TaCuS3 (Pnma) and its density: a scan of biaxial strain in the (001) plane

At which biaxial strain in the (001) plane does the density of TaCuS3 (Pnma) come to 5.471 g/cm³, within 0.009 g/cm³? Calculations with SevenNet-0, run in SevenNet, are used to find out. The settings open to calculation are limited to -1, 0, +1 and +2 %.

Starting at 0 %, the result is 5.599 g/cm³. At this stage the result is too high. It is known that stretching a crystal usually lowers its density, so the search moved to +1 %, which gave 5.537 g/cm³.

On a linear estimate from the two latest runs, the target lies near +2.1 %. The nearest setting is +2 %, giving 5.473 g/cm³. The result is within the tolerance, and no further runs are needed.